We wish to determine the biaxial strain in the (0001) plane for which MgNi2Te3 (P6_322) has an in-plane stress of 0.90 GPa, allowing a tolerance of 0.20 GPa. Each trial is a calculation with r2SCAN, carried out in the unnamed plane-wave code. Calculations are available only at the following settings: -1.6, -0.8, +0.8 and +1.6 %.

At −1.6 %, the initial run gives −1.65 GPa.
Because more stretching needs more tensile stress, a result that is too low tells us on which side of the current setting to look. The next run uses −0.8 % and yields −0.85 GPa.
Drawing a straight line through the two most recent points, we expect the target at roughly +0.95 %. The closest setting we can use is +0.8 %. It gives 0.86 GPa.
This value is close enough to 0.90 GPa, and the search is complete after three runs.